Finding the strain along [11-20] under uniaxial stress at which WS2 (P6_3/mmc) reaches a chosen density

We want to find the strain along [11-20] under uniaxial stress at which WS2 (P6_3/mmc) has a density of 7.71 g/cm³, within 0.01 g/cm³. The runs are done with r2SCAN+D3(BJ), using VASP. It is worth stating the constraint explicitly: the only settings available for runs are -2.25, -1.5, -0.75 and 0 %.

We begin at 0 % and obtain 7.64 g/cm³. The value so far is too low. Since stretching a crystal usually lowers its density, the next setting should lie on the side this indicates, and so we take -0.75 %, which gives 7.68 g/cm³. A straight line through the last two runs reaches the target at about -1.31 %. The nearest available setting is -1.5 %, and it gives 7.71 g/cm³. This is within the tolerance, and the search is complete after three runs.